### The share of Se replaced by Te at which HfSn2Se6 (single layer) reaches a desired formation energy

At which share of Se replaced by Te does the formation energy of HfSn2Se6 (single layer) reach -0.678 eV/atom, within 0.010 eV/atom? Calculations with PET-MAD-S 1.6 in UPET answer this. Each candidate setting must come from this list: 0, 16.7, 50 and 83.3 %.

We start at 50 % and obtain -0.563 eV/atom.

That is too high, and one run does not show which way to go, so we try 83.3 %. It gives -0.452 eV/atom.

A straight line through the last two runs reaches the target at about 15 %. The nearest available setting is 16.7 %, and it gives -0.679 eV/atom.

The run at 16.7 %, with -0.679 eV/atom, meets the target of -0.678 eV/atom. The search takes three runs.